## Protocol: selecting one of the crystals of space group Cm that contain arsenic by its band gap

Aim: a crystal among 8 crystals of space group Cm that contain arsenic with a band gap of 1.3 eV, within 0.1 eV. Method: HSE03 in VASP 6.6.1, one candidate at a time. The geometries had been relaxed with PBEsol before I ran these calculations.

The candidates and their known mean atomic masses:

```
candidate	mean atomic mass (u)
GaIn4Sb2As3	99.7
AlGaIn2Sb3As	95.8
AlInB10As12	47.9
AlGaIn2As4	78.3
AlGa3As2P2	56.0
Al4Sb3As	68.5
Ga3InAs2P2	67.0
Al5As3P2	42.2
```

I guide the choice by a trend seen in earlier results for crystals of space group Cm that contain arsenic: those with a higher mean atomic mass mostly have a smaller band gap.

My first calculation is for AlGaIn2As4. It gives 0.8 eV. The last value is too low. I continue with AlGa3As2P2, whose mean atomic mass of 56.0 u is lower, and get 1.8 eV. Drawing a straight line through the last two results gives a mean atomic mass of about 67.2 u for the target. Of those left, Ga3InAs2P2 is closest, at 67.0 u. The result is 1.5 eV. From a straight line through the previous two points, I expect the target at a mean atomic mass of roughly 74.3 u. I calculate Al4Sb3As (68.5 u), the nearest one left, and obtain 1.3 eV. The result is close enough to 1.3 eV, so this crystal is my answer.